A value of the pressure is looked for at which the minimum direct gap of TiSiO4 (F-43m) lies within 0.01 eV of 4.55 eV. The calculations are done in Quantum ESPRESSO 7.5 with PBEsol. The choice of settings is limited, since a run can be set up only at 0, 2, 4 and 6 GPa.

First, the calculation is run at 0 GPa, giving 4.36 eV.

A value that is too low was found at the first setting, which lies at the edge of the available range. All remaining candidates are on one side of it. 4 GPa is therefore chosen, and the result is 4.55 eV.

The difference from the target, 4.55 eV, is now within the tolerance, so the search can be ended.